### Search over biaxial strain in the (001) plane for a chosen density of HfO2 (P2_1/c)

At which biaxial strain in the (001) plane does the density of HfO2 (P2_1/c) come to 10.167 g/cm³, within 0.010 g/cm³? Calculations with MACE-MPA-0 in MACE answer this. No values are stored for settings other than -2.25, -1.5, -0.75 and 0 %.

The search opens with a run at 0 %, which gives 9.912 g/cm³. The value so far is too low. Since stretching a crystal usually lowers its density, the next run uses -0.75 %, which gives 9.997 g/cm³. A linear estimate from the previous two runs gives about -2.25 %. Next comes -2.25 %, the nearest available setting, with 10.171 g/cm³. That is within the tolerance. The setting sought is -2.25 %, with 10.171 g/cm³, found after three runs.